## The biaxial strain in the (001) plane at which Si (diamond) reaches a target band gap

We search for the biaxial strain in the (001) plane that sets the band gap of Si (diamond) to 0.37 eV within 0.01 eV. Each run uses PBEsol in Elk 10.4.9. Calculations are available only at -2.4, -1.6, -0.8 and 0 %.

The first run, at 0 %, gives 0.47 eV. A value that is too high results from the first, extreme setting. Only the settings on one side stay in play. -0.8 % follows and gives 0.37 eV. The target, 0.37 eV, is thus met within the tolerance. In total the search took two runs.